The aim was a lattice parameter b of 6.4204 Å for SiSeS (P1), to within 0.0300 Å, by adjusting the share of Si replaced by Sn. The calculations used PBEsol in VASP. It should be said that the calculations are restricted to 0, 25, 50, 75 and 100 %.

At 25 %, the calculation gives 6.1295 Å. Because the result is too low and the trend is not yet known, I ran a second calculation at 0 %. The result was 6.0088 Å. A straight line through the last two runs reaches the target at about 85 %. The nearest available setting is 75 %, which gave 6.4252 Å. This agrees with 6.4204 Å within the tolerance, so no further runs are needed.